Which of 10 crystals of three elements has a maximum zone-centre phonon frequency without LO shift of 424.9 cm⁻¹, within 20.0 cm⁻¹? Candidates are calculated one at a time with PBE in GPAW.

Earlier calculations provide the mean nearest-neighbour distance for all candidates, as listed below.

| candidate | structure | mean nearest-neighbour distance (Å) |
|---|---|---|
| CaMgH4 | P2_1/m | 2.016 |
| Li2MgSn | Heusler | 2.896 |
| GeSnSe2 | Cm | 2.739 |
| V2RuRe | Heusler | 2.618 |
| SiGe2Pb | P-4m2 | 2.547 |
| MgSnN2 | P3m1 | 2.061 |
| GeSn2S3 | P-3m1 | 2.830 |
| HfTiS4 | Cmmm | 2.450 |
| Sr3HfF10 | Pmmm | 2.329 |
| Ti2PBr | P-6m2 | 2.545 |

Earlier results for crystals of three elements show that those with a larger mean nearest-neighbour distance mostly have a lower maximum zone-centre phonon frequency without LO shift. This was used to guide the choice.

1. GeSn2S3 is calculated first. Its maximum zone-centre phonon frequency without LO shift is 230.4 cm⁻¹.
2. The value is below the target, and V2RuRe, with a smaller mean nearest-neighbour distance of 2.618 Å, is tried next. It gives 240.9 cm⁻¹.
3. The result is too low, so a crystal with a smaller mean nearest-neighbour distance is chosen next: HfTiS4, with 2.450 Å. It gives 397.2 cm⁻¹.
4. A straight line through the last two results puts the target at a mean nearest-neighbour distance of about 2.420 Å. Of the candidates left, Sr3HfF10 comes nearest, with 2.329 Å, and it gives 514.0 cm⁻¹.

Based on the results and the rule used to guide the search, the crystal sought should have a mean nearest-neighbour distance between 2.329 Å and 2.450 Å. None of the remaining candidates falls within these limits, so the search was stopped. The nearest value came from HfTiS4 (397.2 cm⁻¹).